**A wanted Young's modulus among crystals of space group I-4m2 that contain nitrogen: search notes**

I look among 14 crystals of space group I-4m2 that contain nitrogen for one with a Young's modulus of 236.74 GPa, to within 8.00 GPa. Each candidate is calculated in turn with PET-OMAD-S in UPET.

From earlier calculations I already have the formation energy of each candidate:

\begin{tabular}{lr}
\hline
candidate & formation energy (eV/atom) \\
\hline
Al2GaIn2N5 & -0.6683 \\
GaIn2N3 & -0.1684 \\
ScAl2N3 & -1.4926 \\
Al2InAsN2 & -0.4277 \\
Al2InN3 & -0.9402 \\
AlCu2IN2 & -0.0626 \\
Ga3BiN2 & -0.1580 \\
In5AsP2N2 & 0.0136 \\
In3P2N & -0.0301 \\
B3AsN2 & -0.3364 \\
Hf2Ti2CN & -1.0098 \\
Al2InSbN2 & -0.2323 \\
Al2GaN3 & -1.1834 \\
AlIn2AsN2 & -0.2937 \\
\hline
\end{tabular}

Earlier results for crystals of space group I-4m2 that contain nitrogen show that those with a higher formation energy mostly have a lower Young's modulus. I use this to choose the next candidate.

Run 1 is AlIn2AsN2, giving 78.06 GPa. That is below the target. I move to a lower formation energy and take Al2InN3 (−0.9402 eV/atom), which gives 215.03 GPa. A straight line through the last two results puts the target at a formation energy of about −1.0427 eV/atom. Of the candidates left, Hf2Ti2CN is nearest (−1.0098 eV/atom), and it gives 232.09 GPa. Hf2Ti2CN meets the target with 232.09 GPa, after three runs.